Screening crystals that contain copper for a target product of resistivity and mean free path

The target is a product of resistivity and mean free path of 7.72 ×10⁻¹⁶ Ω m² within 0.30 ×10⁻¹⁶ Ω m². Candidates are 11 crystals that contain copper, calculated successively with PBE in VASP. Each candidate's volume per atom, taken from earlier calculations, is listed in the table.

| candidate | structure | volume per atom (Å³) |
|---|---|---|
| NiCu2Ru | R3m | 12.343 |
| AlCoCuIr | F-43m | 12.695 |
| TiAl2Cu | R3m | 15.359 |
| Sc3Cu2Ru | P-3m1 | 17.058 |
| Co2CuRu | P-6m2 | 12.015 |
| ScCu2 | I4/mmm | 15.320 |
| AlCu3Ag | R3m | 13.975 |
| NiCuIr2 | I4/mmm | 13.070 |
| NbAlNiCu | P4mm | 13.668 |
| Al2CoCuRu2 | P4/mmm | 12.785 |
| AlCoCuPt | P4mm | 12.953 |

Earlier results for crystals that contain copper show that a larger volume per atom mostly goes with a larger product of resistivity and mean free path, which guides the choice. The calculation begins with AlCu3Ag and yields 9.74 ×10⁻¹⁶ Ω m². The result exceeds the target. Next is AlCoCuPt, with a smaller volume per atom of 12.953 Å³, which yields 10.98 ×10⁻¹⁶ Ω m². The result of AlCoCuPt moved away from the target, against the rule of thumb, so the volume per atom is not all that counts. The search continues. Since the value lies above the target, we turn to Co2CuRu, whose volume per atom is smaller at 12.015 Å³. It gives 7.03 ×10⁻¹⁶ Ω m². Joining the last two results by a straight line gives a volume per atom of about 12.179 Å³ for the target. NiCu2Ru, with 12.343 Å³, is nearest and gives 7.45 ×10⁻¹⁶ Ω m². The target is reached by NiCu2Ru, at 7.45 ×10⁻¹⁶ Ω m².